Which of 9 crystals of space group Pm that contain palladium has a maximum atomic spin moment of 1.820 μB, within 0.100 μB? We calculate the maximum atomic spin moment with PBEsol in the unnamed code, one candidate at a time.

Each candidate already has a calculated mean nearest-neighbour distance. The values are these:

| candidate | mean nearest-neighbour distance (Å) |
|---|---|
| Cr2Pd3Pt5 | 2.6998 |
| MnCo2Ni6Pd3 | 2.4720 |
| Ni4Pd3Si | 2.4064 |
| Co10NiPd5 | 2.4530 |
| FePd3B4 | 1.9958 |
| MnFeCoNi6Pd3 | 2.4801 |
| Ni5Pd3 | 2.4794 |
| MnFe2Ni6Pd3 | 2.4874 |
| V2Pd3PtGe2 | 2.5941 |

Among crystals of space group Pm that contain palladium, earlier results show that a larger mean nearest-neighbour distance mostly goes with a larger maximum atomic spin moment. This guides the choice.

The candidate MnFeCoNi6Pd3 goes first and gives 3.433 μB. The value is too high. Next comes Ni4Pd3Si, with a smaller mean nearest-neighbour distance of 2.4064 Å, and it gives 0.297 μB. By a straight line through the last two results, the target lies near a mean nearest-neighbour distance of 2.4422 Å. Closest among those left is Co10NiPd5 with 2.4530 Å, and it gives 1.865 μB. The value falls within the tolerance, which makes this the crystal the search looks for.